Target for this search: a bulk modulus of 126 GPa, within 5 GPa, among 15 crystals that contain zinc. The candidates are calculated one by one with r2SCAN in the unnamed plane-wave code.

The candidates and their formation energy, as obtained in earlier calculations, are as follows.

```
candidate     structure  formation energy (eV/atom)
ZrZnN2             P3m1                     -1.1249
Sr2ZnAsP         Cmc2_1                     -1.1388
Zn4SeS3            P3m1                     -0.9497
ZnSnO3             P2/c                     -1.5847
TiZnCu2Se2S2       Fmm2                     -0.8174
ZnCdO2             Cmmm                     -1.3613
MgZn2S3            P3m1                     -1.2057
Li4Zn4AsP3        P-43m                     -0.6452
La4MgZn3          Im-3m                     -0.2554
ZnHg3Se4             Cm                     -0.3807
NaZnGe           P4/nmm                     -0.1299
ZnCu2SnSe2S2       Fmm2                     -0.5241
ZnAlInO4           Imma                     -2.2548
ZnO            wurtzite                     -1.6330
ZnCdCu2O4        P4/mmm                     -0.8576
```

Among crystals that contain zinc, a higher formation energy has in earlier results mostly gone with a lower bulk modulus, and the selection is made accordingly.

The search began with La4MgZn3. Its bulk modulus came out as 44 GPa. The result falls short of the target. The next candidate is therefore Sr2ZnAsP, whose formation energy is lower at -1.1388 eV/atom. Its result was 49 GPa. The value lies below the target. The next calculation was for ZnAlInO4, which has a lower formation energy (-2.2548 eV/atom), and the result was 175 GPa. A linear estimate from the last two results placed the target at a formation energy of about -1.8208 eV/atom. The nearest candidate left was ZnO (-1.6330 eV/atom), which gave 150 GPa. Too high. Following the rule of thumb, ZnCdO2 was chosen next for its higher formation energy of -1.3613 eV/atom, and it gave 116 GPa. The straight line through the two latest results met the target at a formation energy of about -1.4412 eV/atom, and ZnSnO3, at -1.5847 eV/atom, was the nearest candidate left. It gave 126 GPa. The result matches the target of 126 GPa, so this is the crystal that was looked for. The search took six runs.